## Reaching a set effective electron mass in LaAlO3 (R-3c) by changing the biaxial strain in the (0001) plane

Target: an effective electron mass of 0.902 mₑ for LaAlO3 (R-3c), with a tolerance of 0.020 mₑ. We vary the biaxial strain in the (0001) plane and calculate each case with r2SCAN in VASP. Only 0, +1, +2 and +3 % are possible settings for a run here.

At 0 % the result is 0.713 mₑ. The first run used a setting at the end of the range. Its result was too low. Only settings on one side remain. The next run uses +1 %. It gives 0.795 mₑ.

The linear estimate from the last two runs is about +2.3 %. The nearest setting we can use is +2 %: 0.897 mₑ. That is inside the tolerance. No further runs are needed.